The question is which of 8 crystals that contain lutetium reaches a volume per atom of 11.73 Å³ within 0.30 Å³. Each candidate gets its own MS2 calculation in GPAW.

Each candidate is listed with its mean atomic mass, known beforehand.

| candidate | mean atomic mass (u) |
|---|---|
| LuNi2B2C (I4/mmm) | 54.3 |
| LuAuGe (P6_3mc) | 148.2 |
| LuIr (CsCl type) | 183.6 |
| LuN (rock salt) | 94.5 |
| LuBO3 (R-3c) | 46.8 |
| LiLuO2 (I4_1/amd) | 53.5 |
| LuAgO2 (R-3m) | 78.7 |
| LuAu (CsCl type) | 186.0 |

I rely on a trend seen in earlier results for crystals that contain lutetium: those with a higher mean atomic mass mostly have a larger volume per atom.

The first candidate is LuAgO2, and its volume per atom comes out as 15.47 Å³. The result is too high. Next is LuBO3, whose mean atomic mass is lower at 46.8 u, and it gives 11.23 Å³. Drawing a straight line through the two most recent results, the target corresponds to a mean atomic mass of roughly 50.6 u. Of the candidates left, LiLuO2 (53.5 u) is nearest, and its result is 11.74 Å³. I stopped here, since this crystal fits the target of 11.73 Å³.